The task is to find the thickness of a film with (010) faces at which InAlN2 (Pna2_1) has a band gap of 1.737 eV, to within 0.005 eV. The band gap is calculated with r2SCAN in VASP. These calculations use structures that had already been relaxed with PBEsol. The available settings are 6.6, 10, 13.3 and 16.6 Å, and no other values can be run.

The search begins with a run at 10 Å, which gives 1.685 eV. Since the result is too low and one point alone does not give a direction, a second run follows at 6.6 Å. The result is 1.675 eV.

That step was in the wrong direction. On the other side, at 13.3 Å, the result is 1.738 eV. This meets the target: at 13.3 Å we obtain 1.738 eV, after three runs in total.